# Finding the thickness of a film with (10-10) faces at which Ba4CdHgSn2 (R-3m) reaches a target mean nearest-neighbour distance

To find the thickness of a film with (10-10) faces that brings the mean nearest-neighbour distance of Ba4CdHgSn2 (R-3m) to 3.367 Å (tolerance 0.008 Å), we ran a series of PBE calculations in the unnamed plane-wave code. Within this study, runs can be made at 3.5, 5.2, 6.9 and 8.7 Å and at no other setting.

We started at 6.9 Å, which gives 3.451 Å. Being too high, the result alone does not indicate the way to go, so we tried 3.5 Å next and obtained 3.367 Å. The target is thus reached at 3.5 Å, with 3.367 Å, after two runs.